**Screening crystals that contain vanadium for a chosen maximum zone-centre phonon frequency without LO shift**

Among 12 crystals that contain vanadium, we are looking for one with a maximum zone-centre phonon frequency without LO shift of 333.7 cm⁻¹, within 20.0 cm⁻¹. We compute the maximum zone-centre phonon frequency without LO shift for one crystal after another, using SevenNet-0 in SevenNet. The table below lists the mean nearest-neighbour distance for each candidate, taken from earlier calculations.

\begin{tabular}{lrr}
\hline
candidate & structure & mean nearest-neighbour distance (Å) \\
\hline
Mg2V2O7 & C2/m & 1.808 \\
Ta2VN3 & P-62m & 2.010 \\
Ti2V2Mn2FeCo & P4mm & 2.474 \\
VFeCoNi & Pmmm & 2.454 \\
La2VCuS6 & Fm-3m & 2.490 \\
Li2VGaO4 & P2/m & 2.064 \\
ScVGe4 & F222 & 2.695 \\
TaVPC & P-6m2 & 2.281 \\
Na2VNiO4 & C2/m & 2.075 \\
TiVSi4 & F222 & 2.526 \\
ZrVCN & P3m1 & 2.184 \\
VMnAlB2 & Amm2 & 2.019 \\
\hline
\end{tabular}

To choose the next candidate, we lean on earlier results for crystals that contain vanadium, which show that those with a larger mean nearest-neighbour distance mostly have a lower maximum zone-centre phonon frequency without LO shift. We begin with Na2VNiO4. The calculation gives 575.6 cm⁻¹. The result exceeds the target, so a larger mean nearest-neighbour distance is needed. Ti2V2Mn2FeCo has 2.474 Å and gives 324.6 cm⁻¹. This result is close enough to 333.7 cm⁻¹, which makes it the crystal we were after.